The aim is to find the share of As replaced by P at which the mean nearest-neighbour distance of BAs (wurtzite) reaches 2.0075 Å, within 0.0050 Å. This is determined by calculations with HISS in the unnamed code. No settings other than 0, 25, 50, 75 and 100 % are accessible to calculation.

At 0 %, the first run yields 2.0516 Å. At the limit of the range the value obtained was higher than required. The search therefore moves inward to 25 %, for which the calculation gives 2.0043 Å. As this is within the tolerance of the target value, no further runs were made. The search required two runs.